This section determines the share of Ta replaced by Ti that gives TaC (rock salt) a volume per atom of 10.9 Å³, within 0.1 Å³, from PBEsol calculations in VASP. The available settings are limited to 0, 25, 50, 75 and 100 %.

We start at 50 % and obtain 10.5 Å³.

The result lies below the target, so we probe 100 % to see which way the value moves. This run gives 9.9 Å³.

The last two runs define a straight line that meets the target at about 17 %. We therefore calculate at 25 %, the nearest option, which gives 10.7 Å³.

A straight line through the last two runs reaches the target at about 6 %. The nearest available setting is 0 %, which gives 11.0 Å³.

The result meets the target of 10.9 Å³ within the tolerance, so the search stops after four runs.